Candidate search by volume per atom across crystals of space group P6/mmm

Target: a volume per atom of 47.2 Å³, within 1.0 Å³, among 11 crystals of space group P6/mmm. Each candidate is calculated in turn with PBE in VASP.

Known values of mean atomic mass for all candidates are given in the following table.

| candidate | mean atomic mass (u) |
|---|---|
| BeRhS3 | 41.62 |
| Sn2H3Br | 53.39 |
| Sn2TeO3 | 68.84 |
| Bi2Te | 181.85 |
| Ba3Ir | 151.05 |
| LiWS3 | 57.39 |
| Si4Se3 | 49.89 |
| Ba3SbS2 | 99.64 |
| RbLa2Cl2 | 86.84 |
| Fe2Rh | 71.53 |
| In4Ru | 112.07 |

Guided by earlier results for crystals of space group P6/mmm, where a higher mean atomic mass mostly came with a larger volume per atom, the search picks candidates accordingly.

The first candidate is Fe2Rh, and its volume per atom comes out as 11.7 Å³. The value is below target. A higher mean atomic mass should help, so Bi2Te (mean atomic mass 181.85 u) was run next and gives 53.1 Å³. Drawing a straight line through the last two points places the target near a mean atomic mass of 166.13 u. Ba3Ir (151.05 u) is nearest among those left and gives 47.3 Å³. Since this crystal fits, the search stops after three runs.